# A search by Debye temperature among crystals of three elements

Which of 11 crystals of three elements has a Debye temperature of 250 K, within 10 K? We calculate the Debye temperature with PET-OMAD-S in UPET 0.3.1, one candidate at a time.

The following table collects the mean nearest-neighbour distance of the candidates, as earlier calculations give it.

| candidate | structure | mean nearest-neighbour distance (Å) |
|---|---|---|
| Zn3BeTe4 | P-43m | 2.523 |
| K2HCl | R-3m | 2.943 |
| Ta2PtW | Ama2 | 2.608 |
| HfPdPb | half-Heusler | 2.757 |
| Si2Ge3Pb | Cm | 2.445 |
| FeAsS | P2_1/c | 2.226 |
| Hf3Ge3N8 | R-3m | 1.969 |
| TaNbIr6 | Fm-3m | 2.746 |
| InBAs2 | R3m | 2.226 |
| Si7SnC8 | F-43m | 1.903 |
| AlNiCu | Imm2 | 2.488 |

Among crystals of three elements, a larger mean nearest-neighbour distance mostly goes with a lower Debye temperature, as earlier results show. The search uses this to choose its candidates.

A first calculation for TaNbIr6 yields 422 K. Since the value is too high, we choose K2HCl, with a larger mean nearest-neighbour distance of 2.943 Å. The calculation gives 257 K. With this result, the search has found the crystal it needs.